The question is at which biaxial strain in the (0001) plane the effective hole mass of Mo2TeSe2S (P3m1) reaches 0.827 mₑ, within 0.005 mₑ. I answer it with WC calculations in PySCF 2.15.1. Structural relaxation was done separately, with rev-vdW-DF2, before the calculations reported here. I can run the calculation at 0, +0.5, +1 and +1.5 % and at no other setting.

A first calculation at 0 % yields 0.920 mₑ. The first run was at the end of the setting range, and its value was too high. With only one direction left, I moved to +0.5 %, which gave 0.888 mₑ. A linear estimate from the last two points puts the target near +1.45 %. I ran the closest setting, +1.5 %, and got 0.830 mₑ. That meets the target within tolerance. I ended the search after three runs.